This section searches 8 crystals of space group I4/mmm that contain palladium for a basal-plane product of resistivity and mean free path of 9.704 ×10⁻¹⁶ Ω m² within 0.400 ×10⁻¹⁶ Ω m², calculating one candidate at a time with PBE in VASP 6.6.1.

Values of the volume per atom are available for every candidate from prior calculations. They are given in the table.

| candidate | volume per atom (Å³) |
|---|---|
| LaPd2As2 | 19.910 |
| NbPd3 | 15.579 |
| TiPd2 | 15.576 |
| Co2PdPt | 13.384 |
| CoNi2Pd | 12.112 |
| CuPdSn | 17.190 |
| VPd3 | 14.722 |
| CaPd2P2 | 16.986 |

The selection relies on a trend found earlier for crystals of space group I4/mmm that contain palladium: a larger volume per atom mostly accompanies a larger basal-plane product of resistivity and mean free path.

1. Starting with CoNi2Pd, one obtains 5.803 ×10⁻¹⁶ Ω m².
2. Being below the target, the result points to a crystal with a larger volume per atom. For Co2PdPt, with 13.384 Å³, the calculation gives 6.734 ×10⁻¹⁶ Ω m².
3. Joining the two most recent results by a straight line indicates a volume per atom of about 17.442 Å³. Among those left, CuPdSn (17.190 Å³) lies nearest and gives 9.459 ×10⁻¹⁶ Ω m².

This crystal is therefore the one sought, and the search ends.